Searching among crystals of space group I-4m2 for a chosen band gap

In this example we have 8 crystals of space group I-4m2 and want to find one whose band gap is 1.8 eV, within 0.1 eV. The band gap is calculated for one candidate at a time, using SCAN in VASP 6.6.1. Before we start, it helps to look at what earlier calculations tell us. The following table gives the mean nearest-neighbour distance for each candidate.

| candidate | mean nearest-neighbour distance (Å) |
|---|---|
| CsGaF4 | 1.994 |
| Al3Sb2As | 2.581 |
| Al2InAsP2 | 2.420 |
| Si3Ge5Sn2 | 2.467 |
| Al3Ga2P5 | 2.362 |
| In5Sb3As2 | 2.733 |
| In3Sb2As | 2.744 |
| Al2InSb3 | 2.700 |

Earlier work on crystals of space group I-4m2 shows a trend that helps here, since a larger mean nearest-neighbour distance tends to come with a smaller band gap. Following this trend, we can pick the next candidate more sensibly. To get started, we calculate Si3Ge5Sn2 and obtain 0.3 eV. The result is too low. Following our rule, we turn to Al3Ga2P5, which has a smaller mean nearest-neighbour distance of 2.362 Å, and obtain 1.8 eV. Since this result falls within the tolerance, we have found the crystal that matches 1.8 eV, after two runs.